Finding the strain along [0001] under uniaxial stress that gives KBe2BO3F2 (R-3c) a set volume per atom

Target: a volume per atom of 11.722 Å³ for KBe2BO3F2 (R-3c), within 0.020 Å³. Calculations with PBEsol in Quantum ESPRESSO search over strain along [0001] under uniaxial stress. The search is limited to runs at -1.2, 0, +1.2 and +2.4 %.

The search starts at +2.4 % and gets 12.106 Å³. The value so far is too high. Since stretching a crystal usually gives it more volume, the next run uses 0 %, which gives 11.854 Å³. A linear estimate from the last two runs puts the target near -1.3 %. The closest setting, -1.2 %, yields 11.729 Å³. This is within tolerance of the target, 11.722 Å³, and the search ends after three runs.

Run log, in the order the calculations were made:

<table>
<tr><th>strain (%)</th><th>volume per atom (Å³)</th></tr>
<tr><td>2.4</td><td>12.106</td></tr>
<tr><td>0</td><td>11.854</td></tr>
<tr><td>-1.2</td><td>11.729</td></tr>
</table>